**Finding the share of Zn replaced by Hg that sets the Young's modulus of ZnSe (wurtzite)**

The target is a Young's modulus of 77.8 GPa for ZnSe (wurtzite), with a tolerance of 2.0 GPa. The share of Zn replaced by Hg is varied, and each setting is calculated with r2SCAN in the unnamed code. Only the values 0, 25, 50, 75 and 100 % can be sampled in the calculations.

The starting point is 100 %. It gives 36.5 GPa. Run one used the outermost setting, and the value came out too low. The remaining settings are all on one side. The search moved to 75 %. This run gave 42.5 GPa. The direction was right, but the step was too small. A run further on, at 50 %, gives 52.0 GPa. The last step went the right way but not far enough. The next run is at 0 %, further on, and gives 76.8 GPa. This value is close enough to the target. The search is complete after four runs.